## Screening films that contain aluminium by surface energy

Looking for a surface energy of 0.53 J/m² within 0.03 J/m² among 8 films that contain aluminium, calculating one candidate at a time with CHGNet 0.3.0+D3(BJ) in the chgnet package. Each candidate's mean nearest-neighbour distance is known from previous calculations and listed below.

```
candidate          crystal structure    film  mean nearest-neighbour distance (Å)
AlGa4InN6(010)                    Cm   9.8 Å                               1.9160
AlSb(110)                zinc blende   6.6 Å                               2.6245
Al2GaAsP2(11-20)                P3m1   5.9 Å                               2.3456
Ga3AlAs4(11-20)                 P3m1   4.1 Å                               2.4207
AlP(10-10)                  wurtzite  13.5 Å                               2.3418
Al2Ga2SbAsP2(010)                 Cm   6.0 Å                               2.3780
Al4GaAs5(100)                   Imm2   8.0 Å                               2.4242
TaAlO4(001)                     P2/c   4.9 Å                               1.8398
```

Earlier work on films that contain aluminium suggests a rule of thumb: where the mean nearest-neighbour distance is larger, the surface energy is mostly lower. We follow it here.

Al2Ga2SbAsP2(010) goes first and gives 0.65 J/m².

Too high, so we chose Al4GaAs5(100), with a larger mean nearest-neighbour distance of 2.4242 Å. It gives 0.64 J/m².

The last result is above the target, so the search moves to a larger mean nearest-neighbour distance. AlSb(110), with 2.6245 Å, gives 0.54 J/m².

This is the crystal we were looking for, found after three runs.